# Determination of the strain along [001] under uniaxial stress that yields a prescribed band gap in HfO2 (P4_2/nmc)

The aim is a band gap of 4.90 eV for HfO2 (P4_2/nmc), with a tolerance of 0.01 eV. The required strain along [001] under uniaxial stress is located by a series of RPBE calculations in PySCF 2.15.1. The calculations were carried out on structures that had already been relaxed with PBE. The settings considered here are restricted to -1, -0.5, 0, +0.5 and +1 %.

A first calculation at -0.5 % gives 4.84 eV. The result falls short of the target. A second run, at +0.5 %, is needed to establish the direction, and it gives 4.88 eV.

A linear estimate from the last two runs places the target near +1.00 %. The closest setting available is +1 %, and it yields 4.90 eV. The result is therefore sufficiently close to the target of 4.90 eV, and no further runs were needed.